The task is to find the pressure at which the volume per atom of BaSnN3 (cubic perovskite) reaches 15.29 Å³, within 0.03 Å³. We answer it with r2SCAN calculations in VASP. Calculations are available only at 0, 1.5, 3 and 6 GPa, so the answer has to be chosen from among these settings.

The first run, at 0 GPa, gives 15.46 Å³.

The result up to now is too high. It is known that pressure lowers the volume per atom, so the setting should be changed in that sense, and we therefore try 3 GPa, obtaining 15.10 Å³.

Drawing a straight line through the last two results, we expect the target near 1.4 GPa. We therefore run at 1.5 GPa, the closest available setting, and obtain 15.28 Å³.

The result agrees with 15.29 Å³ to within the tolerance, and no further runs are needed.

The table below lists every run described above, in the order in which it was carried out.

```
pressure (GPa)  volume per atom (Å³)
0                              15.46
3                              15.10
1.5                            15.28
```